### Screening of crystals of two elements for a given effective hole mass

The search covers 13 crystals of two elements. Effective hole mass is calculated successively with PW91 in GPAW until a value within 0.02 mₑ of 0.17 mₑ is found.

The minimum direct gap of each candidate is known from earlier calculations:

```
candidate    structure  minimum direct gap (eV)
BN         zinc blende                    8.827
ZrO2          fluorite                    3.784
HfO2          fluorite                    3.760
SiC        zinc blende                    4.554
MgSe         rock salt                    2.435
Al4C3             R-3m                    2.043
GeTe               R3m                    0.766
MgTe          wurtzite                    2.401
ZnS        zinc blende                    1.995
MgO           wurtzite                    3.465
InP        zinc blende                    0.437
AlN          rock salt                    5.391
MgSe          wurtzite                    2.570
```

Trend used for selection, valid for crystals of two elements: a larger minimum direct gap usually goes with a larger effective hole mass, according to earlier results.

The search starts with ZrO2, which gives 0.71 mₑ.

The value is too high. InP, whose minimum direct gap is smaller at 0.437 eV, is calculated next and gives 0.09 mₑ.

Fitting a straight line to the last two points gives a minimum direct gap of about 0.869 eV. GeTe, at 0.766 eV, is the nearest match left. It yields 0.21 mₑ.

The search ended without a match. Based on the results so far and the rule that guided the search, the wanted crystal should have a minimum direct gap between 0.437 eV and 0.766 eV. None of the untried candidates lies in that range. The closest result was that of GeTe, at 0.21 mₑ.